Calculations with MACE-MPA-0+D3(BJ) in MACE were used to find, among 12 crystals of space group P4mm that contain oxygen, one whose elastic constant C33 is 13 GPa, within 2 GPa. One candidate was calculated at a time. The formation energy of each candidate is known from earlier calculations and is listed below.

| candidate | formation energy (eV/atom) |
|---|---|
| CdPbO2 | -1.06 |
| ZnSn3O4 | -1.38 |
| MgSn5O6 | -1.64 |
| HfTiPb2O6 | -2.65 |
| CdPb3O4 | -1.16 |
| CaTi3Pb2O9 | -2.79 |
| ZnPb3O4 | -1.23 |
| ZnSnO2 | -1.26 |
| MgSn3O4 | -1.72 |
| TlSbO2 | -1.20 |
| Bi2IBrO2 | -1.38 |
| MgPbO2 | -1.81 |

Among crystals of space group P4mm that contain oxygen, earlier results indicate that the elastic constant C33 is mostly lower where the formation energy is higher. This served as a guide in the search.

First, MgPbO2 was calculated, with a result of 33 GPa.

Too high a result was obtained, and the next candidate, ZnSn3O4, was picked for its higher formation energy of -1.38 eV/atom. Its result is 25 GPa.

To bring the result down, TlSbO2 was taken next, as its formation energy of -1.20 eV/atom is higher. It gave 12 GPa.

This lies within the tolerance, and the search was stopped after three runs, with this crystal as the result.